Searching crystals of space group Cmce for a target band gap

The task is to find, among 9 crystals of space group Cmce, one with a band gap of 0.64 eV, to within 0.08 eV. Each candidate is calculated separately with PBEsol in the unnamed plane-wave code.

The mean atomic mass of each candidate is already known and is listed in the table below.

| candidate | mean atomic mass (u) |
|---|---|
| Ga | 69.7 |
| LaSO | 62.3 |
| KBeN | 20.7 |
| Ba3AlAs3 | 94.8 |
| La2Co3 | 90.9 |
| Ba4Ti2PtO10 | 58.8 |
| In | 114.8 |
| LaBi2 | 185.6 |
| Sr2SnO4 | 51.1 |

Earlier data on crystals of space group Cmce show a tendency that helps here. Those with a higher mean atomic mass mostly have a smaller band gap, and the next candidate is chosen accordingly. We begin with KBeN. Its band gap comes out as 1.54 eV. Because this is too high, we try Ba4Ti2PtO10, which has a higher mean atomic mass (58.8 u), and obtain 2.05 eV. This is a step in the wrong direction. For Ba4Ti2PtO10 the mean atomic mass did not predict the result well, which shows that other factors matter too. The search goes on. Since the result lies above the target, we turn to a crystal with a higher mean atomic mass. This is In, at 114.8 u, and it gives 0.00 eV. The last two points, on a straight line, reach the target at a mean atomic mass near 97.3 u. The nearest candidate still untried is Ba3AlAs3 (94.8 u), which gives 0.58 eV. This crystal is the one that was looked for, so the search ends here.